The question is at which biaxial strain in the (001) plane the band gap of Rb3KNi2O4 (Amm2) reaches 0.96 eV, within 0.01 eV. Calculations with WC in SIESTA 5.4.2 provide the answer. All calculations start from geometries that had been relaxed with PBE. Only the settings -2.4, -1.2, 0, +1.2 and +2.4 % can be examined, as the runs are restricted to these values.

The first calculation, at 0 %, gives 0.92 eV. To learn how the value responds, a second run at +2.4 % follows the first, too low, result. It gives 1.01 eV. According to a linear estimate from the last two runs, the target lies near +1.1 %. At +1.2 %, the nearest setting available, the calculation yields 0.96 eV. That result falls within the tolerance, which brought the search to an end.

All runs mentioned in the preceding account are summarized below in their original order.

| strain (%) | band gap (eV) |
|---|---|
| 0 | 0.92 |
| 2.4 | 1.01 |
| 1.2 | 0.96 |